Crystals of space group Amm2 that contain oxygen with a given band gap

The band gap of 10 crystals of space group Amm2 that contain oxygen is calculated one by one with PBE+U in SIESTA 5.4.2 until one comes to 2.064 eV within 0.080 eV. The geometries were relaxed with PBEsol prior to these calculations.

The mean atomic mass is already known for each candidate:

```json
[
  {"candidate": "SrTiO3", "mean atomic mass (u)": 36.70},
  {"candidate": "BaSrTi2O6", "mean atomic mass (u)": 41.67},
  {"candidate": "Sr2ZrTiO6", "mean atomic mass (u)": 41.03},
  {"candidate": "BaTi2PbO6", "mean atomic mass (u)": 53.63},
  {"candidate": "KHf2FeO6", "mean atomic mass (u)": 54.79},
  {"candidate": "KHf2BiO6", "mean atomic mass (u)": 70.11},
  {"candidate": "KLaHf2O6", "mean atomic mass (u)": 63.10},
  {"candidate": "Cu2SeSO8", "mean atomic mass (u)": 30.51},
  {"candidate": "BaTi2SnO6", "mean atomic mass (u)": 44.78},
  {"candidate": "KLaZr2O6", "mean atomic mass (u)": 45.64}
]
```

Within crystals of space group Amm2 that contain oxygen, earlier data link a higher mean atomic mass with a larger band gap in most cases. This guides the choice, and the rule is not applied beyond crystals of space group Amm2 that contain oxygen. The search begins with KLaHf2O6, whose band gap comes out at 3.517 eV. The result exceeds the target. Next is BaTi2SnO6, whose mean atomic mass is lower at 44.78 u, and it gives 2.078 eV. The result for BaTi2SnO6, 2.078 eV, meets the target.